We look for the biaxial strain in the (001) plane that brings the minimum direct gap of Si2CN4 (Aea2) to 5.786 eV, to within 0.002 eV, with HSE06@PBE calculations run in GPAW. Before the property calculations, each structure was relaxed with PBEsol. Only -2.4, -1.2, 0, +1.2 and +2.4 % are available as settings for the runs.

Starting point: 0 %, giving 5.791 eV. The result is above the target, and the direction to move is not yet known. A run at −1.2 % gives 5.843 eV.

The result moved in the wrong direction. Going to the other side, at +1.2 %, gives 5.786 eV. The result is close enough to 5.786 eV, and the search ends here.